The question addressed is which strain along [100] under uniaxial stress gives Zr3HfN4 (C2/m) a density of 9.092 g/cm³ to within 0.010 g/cm³. The answer comes from a series of PBEsol calculations in the unnamed plane-wave code. The available settings are -2.4, -1.2, 0, +1.2 and +2.4 %, and runs at any other setting are not possible.

The first run, at 0 %, gives 9.018 g/cm³. The value obtained so far is too low. Because stretching a crystal usually lowers its density, the search moves to -1.2 %, which gives 9.069 g/cm³.

Continuing in the same direction, which proved correct but insufficient, the run at -2.4 % yields 9.120 g/cm³. Because the results for the neighbouring settings -2.4 % and -1.2 % bracket the target of 9.092 g/cm³ without either lying within the tolerance, no setting is selected. The nearer one is -1.2 %, which gives 9.069 g/cm³. A straight line through both results meets the target at approximately -1.7 %.

Each run mentioned above appears in the table below, listed in the order of execution.

```
strain (%),density (g/cm³)
0,9.018
-1.2,9.069
-2.4,9.120
```